The aim is to identify which of 13 crystals of space group Fm-3m has a density of states near the Fermi level of 0.27 states/eV per atom within 0.04 states/eV per atom. Candidates are calculated one after another with vdW-DF-cx in SIESTA.

The mean nearest-neighbour distance of each candidate, known from earlier calculations, is listed below.

```
candidate,mean nearest-neighbour distance (Å)
Na2AgPdF6,2.2626
Cs2AgPdF6,2.3086
BaSrNb2O6,2.2004
Li3La,3.2346
Zn6Mo,2.6719
LaSc3,3.2460
Rb2WCl6,2.6191
LaMg3,3.2350
BaCaNb2O6,2.1915
Rb2AgPdF6,2.2883
K2AgPdF6,2.2772
BaNb2PbO6,2.2069
RbW2O6,2.0389
```

In earlier results for crystals of space group Fm-3m, the density of states near the Fermi level is mostly higher when the mean nearest-neighbour distance is larger. The selection of candidates is based on this.

1. The calculation of Na2AgPdF6 is carried out first and gives 0.37 states/eV per atom.
2. The last result exceeds the target. A candidate with a smaller mean nearest-neighbour distance is therefore calculated: BaCaNb2O6 (2.1915 Å), which yields 0.25 states/eV per atom.

This crystal is therefore accepted as the one looked for, and the search is concluded.